Lattice parameter a of ZrHfN2O (Cm) as a function of share of O replaced by S

At which share of O replaced by S does the lattice parameter a of ZrHfN2O (Cm) reach 13.6681 Å, within 0.0300 Å? Calculations with r2SCAN in VASP 6.6.1 are used to find out. The available settings are limited to 0, 33.3, 66.7 and 100 %.

We start at 100 %, which gives 14.2350 Å. Run one used an extreme setting, and its value was too high. That leaves settings on one side only, and 66.7 % comes next, giving 14.0260 Å. A linear estimate from the last two runs points to about 10 %. The closest setting we can use is 0 %, and it gives 13.6866 Å. That falls within tolerance, which finishes the search in three runs.